A worked example: screening crystals of two elements by volume per atom

Which of these 11 crystals of two elements has a volume per atom of 12.6 Å³, to within 0.7 Å³? To find out, we calculate the volume per atom for one candidate at a time, using optB88-vdW in CP2K.

The following table gives the mean atomic mass of each candidate. These values are known before the search begins.

<table>
<tr><th>candidate</th><th>mean atomic mass (u)</th></tr>
<tr><td>Sn2Te (P2_1/m)</td><td>121.7</td></tr>
<tr><td>HfN (rock salt)</td><td>96.2</td></tr>
<tr><td>TiMo (Cmmm)</td><td>71.9</td></tr>
<tr><td>TaNb3 (Fm-3m)</td><td>114.9</td></tr>
<tr><td>Al2O3 (R-3c)</td><td>20.4</td></tr>
<tr><td>MoO3 (Cmcm)</td><td>36.0</td></tr>
<tr><td>LaAg (CsCl type)</td><td>123.4</td></tr>
<tr><td>Y2O3 (R3m)</td><td>45.2</td></tr>
<tr><td>WS2 (P6_3/mmc)</td><td>82.7</td></tr>
<tr><td>Si3Ge (P-4m2)</td><td>39.2</td></tr>
<tr><td>SnCl4 (P2/c)</td><td>52.1</td></tr>
</table>

Earlier calculations on crystals of two elements show a trend that guides our choice: crystals of this kind with a higher mean atomic mass mostly have a larger volume per atom.

We begin the search with LaAg. The result is 28.3 Å³. To bring the value down, a crystal with a lower mean atomic mass is needed. Y2O3, with a mean atomic mass of 45.2 u, gives 15.3 Å³. If we draw a straight line through the last two results, it reaches the target at a mean atomic mass of roughly 29.0 u. The closest remaining candidate is MoO3 (36.0 u), which gives 12.8 Å³. Because this result is within the tolerance, this crystal is the one we were looking for.